Which of these 15 films that contain arsenic has an ionisation energy of 5.60 eV, within 0.03 eV? We calculate the ionisation energy one candidate at a time, using r2SCAN in VASP 6.6.1.

Earlier runs already give the mean nearest-neighbour distance for all candidates. See the table.

```
candidate         crystal structure    film  mean nearest-neighbour distance (Å)
Al2GaAs3(010)                  Imm2  18.3 Å                                2.445
CdGeAs2(110)                  I-42d   6.3 Å                                2.454
GaAs(11-20)                wurtzite   8.1 Å                                2.423
In5Sb3As2(11-20)                R3m   4.5 Å                                2.695
In3SbAs2(100)                 I-4m2   4.4 Å                                2.632
Al4As3P(010)                     Cm   6.0 Å                                2.387
In5As4P(11-20)                  R3m   6.4 Å                                2.604
BAs(110)                zinc blende   6.8 Å                                2.024
Al2GaAsP2(010)                 Imm2   5.9 Å                                2.361
CsAsF6(11-20)                   R-3   3.7 Å                                1.911
ZnAlAsSe(11-20)                 R3m   8.0 Å                                2.404
AlGaAsP(11-20)                 P3m1   9.8 Å                                2.368
AlGa4As5(11-20)                 R3m   4.0 Å                                2.389
BaRu2As2(101)                I4/mmm   3.9 Å                                2.589
InAs(110)               zinc blende  10.8 Å                                2.630
```

Earlier results on films that contain arsenic are used here. In that group, the ionisation energy is mostly lower where the mean nearest-neighbour distance is larger. The first run is on Al4As3P(010). It gives 5.79 eV. Above target. Next candidate: GaAs(11-20), whose mean nearest-neighbour distance is larger at 2.423 Å. Result: 5.45 eV. The value falls short. A crystal with a smaller mean nearest-neighbour distance should help. AlGa4As5(11-20), at 2.389 Å, gives 5.56 eV. The search ends here without a match. The expected mean nearest-neighbour distance lies between 2.387 Å and 2.389 Å. This follows from the data collected and the rule used to pick candidates. The untried candidates all lie outside this range. AlGa4As5(11-20) came closest, with 5.56 eV.